Task: find the number of layers at which the band gap of Ge2SeS (Pmc2_1) reaches 2.1 eV, within 0.1 eV. Calculations use GLLB-SC in GPAW. Structures were not relaxed in these runs. They had been relaxed earlier with rev-vdW-DF2. Results can be obtained only for 1, 2, 3 and 4 layers.

Run 1 at 4 layers gives 1.5 eV. Too low on the first run, which used an end setting. The remaining settings all lie on one side. Next: 3 layers. Result: 1.7 eV. Moving the right way, but not yet there. Next run: 1 layer. It gives 2.1 eV. The result is close enough to 2.1 eV. The search ends here, after three runs.